### Adjusting the biaxial strain in the (001) plane to obtain a target volume per atom for TaNbW2C2N2 (Pmm2)

We searched for the biaxial strain in the (001) plane that brought the volume per atom of TaNbW2C2N2 (Pmm2) to 11.141 Å³, within 0.030 Å³, using MACE-MPA-0 calculations performed with MACE 0.3.16. The grid of settings comprised 0, +1.5, +3 and +4.5 % only.

Starting at 0 %, we obtained 10.539 Å³. Because stretching a crystal usually gives it more volume, and the result up to that point was too low, +1.5 % was chosen next. It gave 10.723 Å³. A straight line through the last two runs reached the target at about +4.9 %. The nearest available setting was +4.5 %, which gave 11.126 Å³. This was within the tolerance, and the search ended.